Question: which of 15 crystals of four elements has an effective hole mass of 1.178 mₑ, within 0.100 mₑ? We calculate the effective hole mass with PBE in Quantum ESPRESSO 7.5, one candidate at a time.

For every candidate, the band gap is available from earlier calculations. They are listed below.

```
candidate	structure	band gap (eV)
CaYGaO4	I4mm	3.800
Ba3BPO7	P6_3mc	3.443
SiGe2PbS5	Cm	0.625
ZrHf2MoO8	Amm2	0.782
Pb2SbPO6	Fm-3m	1.938
Mg2SiGeO6	R3	4.437
CaZrAl2O6	P4/mmm	1.764
Mg2TiSiO6	Cm	2.109
YMg2NbO6	Cc	3.503
BaSr2Ti3O9	P-3m1	1.796
AlGa5In2O12	P1	1.865
Zn2CdSe2S	Cm	0.939
ZnCd3Te2Se2	Cm	0.400
ScAlInN3	P-3m1	1.017
TiTl2CdTe4	I-42m	1.011
```

Among crystals of four elements, a larger band gap has mostly gone with a larger effective hole mass in earlier results, so the search uses that.

1. The first run, for CaZrAl2O6, gives 0.789 mₑ.
2. Below target. Next is Mg2TiSiO6, with a larger band gap of 2.109 eV. Result: 3.705 mₑ.
3. Linear estimate from the last two results: a band gap of about 1.810 eV. The closest remaining candidate is BaSr2Ti3O9 (1.796 eV). Result: 1.188 mₑ.

So this is the crystal we were looking for.